### TaCr2WP4 (Amm2): lattice parameter c against pressure

Which pressure brings the lattice parameter c of TaCr2WP4 (Amm2) to 10.988 Å? We accept results within 0.009 Å. Each run is done with VASP at the rSCAN level. The list of possible settings is fixed: 0, 3, 6 and 9 GPa. Runs at other settings are not possible.

We start at 0 GPa. The result is 11.047 Å.

So far the result is too high. From physics, pressure usually shortens the lattice parameters. The next setting is chosen on the side this points to. 3 GPa gives 10.983 Å.

This matches 10.988 Å within the tolerance. No further runs are needed.

Interpolated between the runs, the setting for exactly 10.988 Å is about 2.77 GPa.